We calculate the minimum direct gap of 11 crystals of four elements one by one with HSE12s in the unnamed code until one reaches 1.28 eV within 0.10 eV. The table below collects the volume per atom of every candidate from earlier calculations.

| candidate | volume per atom (Å³) |
|---|---|
| Al4CN2O (I-42m) | 10.6 |
| AlGaAu2O4 (R-3m) | 11.4 |
| Mg2GeSnSe6 (R3) | 23.2 |
| AlGaAg2O4 (R-3m) | 11.4 |
| AlGaCu2O4 (R-3m) | 10.3 |
| Cu2ZnSnS4 (I-4) | 20.3 |
| Mg2TiGeSe6 (R3) | 22.3 |
| Ga4CN2O (I-42m) | 11.6 |
| Mg2HfGeSe6 (R3) | 23.3 |
| CdAu2SiTe4 (I-42m) | 30.8 |
| Mg2SiGeSe6 (R3) | 21.6 |

For crystals of four elements, earlier results link a larger volume per atom to a mostly smaller minimum direct gap, and the search relies on this link. The search starts at Mg2TiGeSe6, whose minimum direct gap is 0.66 eV. To bring the result up, we take a crystal with a smaller volume per atom, namely Cu2ZnSnS4 at 20.3 Å³. Its result is 1.74 eV. A straight line through the last two results crosses the target at a volume per atom near 21.2 Å³. We therefore calculate Mg2SiGeSe6, whose volume per atom of 21.6 Å³ is closest, and get 1.31 eV. This crystal meets the target of 1.28 eV, and the search stops.